**Finding the strain along [010] under uniaxial stress that gives IrMo (Pmma) a target mean nearest-neighbour distance**

Which strain along [010] under uniaxial stress brings the mean nearest-neighbour distance of IrMo (Pmma) to 2.7043 Å, give or take 0.0006 Å? The answer comes from PBEsol calculations in VASP. No values are stored for settings other than -2, -1, 0, +1 and +2 %.

First, at 0 %: 2.7027 Å.

So far the result is too low, and stretching a crystal usually moves its atoms apart. This points to +1 % as the next setting. It gives 2.7045 Å.

Since this lies within the tolerance of the target, no further runs are needed.